**Screening crystals that contain cobalt for a chosen Sommerfeld coefficient**

The task: among 11 crystals that contain cobalt, find one with a Sommerfeld coefficient of 23.12 mJ/(K²·mol of atoms), give or take 0.90 mJ/(K²·mol of atoms). Each candidate is calculated separately with PBEsol+DMFT, using w2dynamics. The atomic positions and cell shapes were taken from a relaxation with r2SCAN. The calculations assume a paramagnet at 600 K.

Here is the quasiparticle mass enhancement of each candidate, taken from earlier calculations.

```
candidate	mass enhancement
ZrTaCo4Si4 (Cmmm)	1.216
Al2Co (I4_1/amd)	1.291
Al4CoIr2 (R-3m)	1.218
CoIr2Sn3 (Cmmm)	1.266
Co3PtSi4 (R3)	1.222
AlCoGe (P4_2/mmc)	1.219
LaFeCo (Imma)	3.756
CoCu (CsCl type)	3.441
Co2CuPtO4 (P2/c)	1.030
TiNbCo4 (F-43m)	1.431
AlCoGe (half-Heusler)	1.244
```

For crystals that contain cobalt, earlier results show the quasiparticle mass enhancement and the Sommerfeld coefficient mostly rising together, so a larger quasiparticle mass enhancement suggests a larger Sommerfeld coefficient. That guides our choice.

Our first calculation is for TiNbCo4, and it gives a Sommerfeld coefficient of 6.15 mJ/(K²·mol of atoms). Being below the target, the result points to a larger quasiparticle mass enhancement. For CoCu (quasiparticle mass enhancement 3.441), the calculation gave 22.87 mJ/(K²·mol of atoms). So this crystal is the one we were looking for.